## Solution sheet: minimum direct gap of crystals that contain nitrogen

We look for a crystal with a minimum direct gap of 1.128 eV, allowing 0.100 eV. There are 10 candidates, all crystals that contain nitrogen. The calculations use LAK in VASP, one candidate at a time. All structures had been relaxed with PBE first. That is a different method from the one used here.

For every candidate, the mean atomic mass is already available:

```
candidate            mean atomic mass (u)
Sc2Al3InN6 (C2/m)                    30.8
AlGa5P2N4 (Cm)                       41.1
Al2GaSbN2 (P2_1)                     45.6
ScGaN2 (P4/mmm)                      35.7
Si3Ge3N8 (R-3m)                      29.6
Si3Pb3N8 (R-3m)                      58.4
Cs2Zn3TeN2 (P6/mmm)                  77.2
Si3N4 (P31c)                         20.0
HfSi2GeN4O2 (P1)                     39.5
YSc2InN4 (I-4m2)                     43.7
```

The rule for crystals that contain nitrogen is simple. A higher mean atomic mass mostly comes with a smaller minimum direct gap. So mean atomic mass guides the search. First candidate: HfSi2GeN4O2. Result: 4.115 eV. The result is above the target. We pick a crystal with a higher mean atomic mass. This is Si3Pb3N8, at 58.4 u. It gives 0.292 eV. Too low. Next is Al2GaSbN2, whose mean atomic mass is lower (45.6 u). The result is 1.564 eV. Step back over the results. The rule and the values so far bound the mean atomic mass from 45.6 u to 58.4 u. No untried candidate fits inside these bounds. Best value reached: 1.564 eV, for Al2GaSbN2. Runs made in total: three runs.